The aim is the biaxial strain in the (001) plane that brings the band gap of ZrHfO4 (P-4m2) to 4.32 eV within 0.01 eV. The calculations use PW91 in Quantum ESPRESSO 7.5. The geometries entering these calculations had been relaxed with PBEsol. Calculations are available only at -1.6, -0.8, 0, +0.8 and +1.6 %.

The first run, at +1.6 %, gives 3.99 eV.

At the extreme setting the first result was too low, which leaves settings on one side only. The next run, at 0 %, gave 4.32 eV.

The result meets the target of 4.32 eV within the tolerance, ending the search after two runs.